For Zr4C3N (R-3m), which biaxial strain in the (0001) plane brings the density to 7.034 g/cm³, within 0.010 g/cm³? We calculate it with PET-OMAD-S, using UPET. Any run has to use one of -2.25, -1.5, -0.75 and 0 %. Settings in between are not available.

Starting from 0 %, we obtain 6.895 g/cm³. We are too low at the moment. We know that stretching a crystal usually lowers its density. That points to -0.75 %, which gives 6.963 g/cm³.

The linear estimate from the last two runs is about -1.53 %. The nearest setting we can use is -1.5 %: 7.033 g/cm³. The result matches 7.034 g/cm³ within the tolerance, which ends the search after three runs.